## A crystal with a target minimum direct gap among crystals that contain indium

A minimum direct gap of 2.3 eV, within 0.1 eV, is the target. The 11 candidates are crystals that contain indium, and each is calculated individually with r2SCAN in VASP 6.6.1. The structures were not relaxed at the level used here. They were relaxed beforehand with PBE+D3(BJ). The candidates and their known mean atomic masses are listed below.

```
candidate     structure  mean atomic mass (u)
InSbSe3             R3m                    95
GaIn3Te4             Cm                   116
In2Sb2Te3Se3        R3m                   109
Ga3InS4            P3m1                    57
In2Te5           Cmc2_1                   124
TaInSe2S2            Pm                    86
In4Te2SeS          P3m1                   103
GaInTe2           P-6m2                   110
AlInO3              R3m                    38
InAgCl4            C2/m                    61
In4Se3S             R3m                    91
```

Among crystals that contain indium, a higher mean atomic mass mostly goes with a smaller minimum direct gap, as earlier results show. The search uses this to choose the next candidate. The first calculation is for In2Te5. It yields a minimum direct gap of 1.0 eV. Since the result is too low, InAgCl4 is chosen next for its lower mean atomic mass of 61 u. It yields 2.3 eV. The result meets the target of 2.3 eV within the tolerance. This crystal is the one sought, and the search ends after two runs.